Finding the strain along [001] under uniaxial stress at which IrO2 (rutile) reaches a target volume per atom

To find the strain along [001] under uniaxial stress that brings the volume per atom of IrO2 (rutile) to 10.67 Å³ (tolerance 0.01 Å³), we ran a series of SCAN calculations in VASP 6.6.1. Within this study, runs can be made at -2, -1, 0, +1 and +2 % and at no other setting.

At 0 %, the initial calculation yields 10.60 Å³.

At this stage the result was too low. It is known that stretching a crystal usually gives it more volume, so +1 % was chosen next, giving 10.63 Å³.

At +2 %, the setting closest to the linear estimate of +2.3 %, the result is 10.67 Å³.

This lies within the tolerance, and the search for 10.67 Å³ ended after three runs.

Below, each run discussed in this section is listed in the sequence in which it was made.

| strain (%) | volume per atom (Å³) |
|---|---|
| 0 | 10.60 |
| 1 | 10.63 |
| 2 | 10.67 |